# Films that contain carbon: locating a target ionisation energy

Among 14 films that contain carbon, which has an ionisation energy of 5.42 eV, within 0.10 eV? We calculate the ionisation energy for one candidate after another with PBEsol in Quantum ESPRESSO.

From earlier calculations, the candidates have the following mean nearest-neighbour distance:

| candidate | crystal structure | film | mean nearest-neighbour distance (Å) |
|---|---|---|---|
| CaC2(110) | I4/mmm | 10.8 Å | 1.69 |
| CdCN2(110) | I-42d | 13.8 Å | 1.45 |
| KLaC2O6(010) | C2/m | 5.0 Å | 1.54 |
| VAlC2(11-20) | P6_3mc | 6.6 Å | 1.87 |
| Si2GeC(010) | Cm | 6.8 Å | 1.97 |
| Sc3C2F(11-20) | P-3m1 | 9.9 Å | 2.15 |
| NbSiC2(10-10) | P6_3mc | 5.5 Å | 1.91 |
| Hf4P4C(100) | I4/mmm | 9.1 Å | 2.39 |
| BaCO3(100) | C2/m | 13.5 Å | 1.56 |
| WSiC2(11-20) | R3m | 6.2 Å | 1.88 |
| Si4GeC(110) | P-1 | 13.8 Å | 2.01 |
| CO2(001) | P4_12_12 | 5.6 Å | 1.31 |
| Cs4CuRhC4(11-20) | P-3m1 | 11.2 Å | 2.12 |
| TiSiGeC(11-20) | P3m1 | 5.4 Å | 2.01 |

Earlier results for films that contain carbon show that those with a larger mean nearest-neighbour distance mostly have a lower ionisation energy. This guides the choice of the next candidate.

A first calculation, for CdCN2(110), yields an ionisation energy of 5.98 eV.

The result exceeds the target. We therefore choose BaCO3(100), whose mean nearest-neighbour distance is larger (1.56 Å), and obtain 5.36 eV.

The result meets the target of 5.42 eV, so this is the crystal that was looked for.